The question addressed here was at which uniaxial strain along z the energy above the undeformed crystal of CdIn2Te4 (I-4) would equal 4.1 meV/atom to within 0.2 meV/atom. It was answered with PBEsol calculations in the unnamed plane-wave code. The grid of settings comprised -3, -2.25, -1.5 and −0.75 % only.

The first run, at −2.25 %, gave 2.2 meV/atom. The value obtained so far was too low. Since the energy rises as the crystal is deformed further, the next run used −3 %, which gave 4.0 meV/atom. This agreed with the target of 4.1 meV/atom within the tolerance, and no more runs were needed after two runs.